# Finding the pressure that gives Ba2ScCu3O7 (Pmmm) a set lattice parameter c

This section looks at the lattice parameter c of Ba2ScCu3O7 (Pmmm). We look for the pressure where it equals 11.328 Å, within 0.020 Å. All runs use PBEsol in the unnamed plane-wave code. Only the following settings are possible for the runs: 0, 2, 4 and 8 GPa.

The first run is at 0 GPa. It gives 11.425 Å.

The value so far is too high. We know that pressure usually shortens the lattice parameters. So the next run used 2 GPa. It gave 11.323 Å.

This is within the tolerance, and the search is finished.